Finding the biaxial strain in the (0001) plane that gives Mn3Ni3AsP2 (P-6) a chosen maximum atomic spin moment

Target: a maximum atomic spin moment of 2.302 μB ± 0.005 μB for Mn3Ni3AsP2 (P-6). Setting varied: biaxial strain in the (0001) plane. Method: rev-vdW-DF2, run in VASP 6.6.1. Relaxation of the structures was done first, with PBEsol. Only the settings -2.4, -1.2, 0, +1.2 and +2.4 % are available for runs.

At 0 % the first run gives 2.286 μB. The result falls short of the target. A second run, at +1.2 %, shows the direction and gives 2.304 μB. That is within the tolerance. The search stops here, after two runs.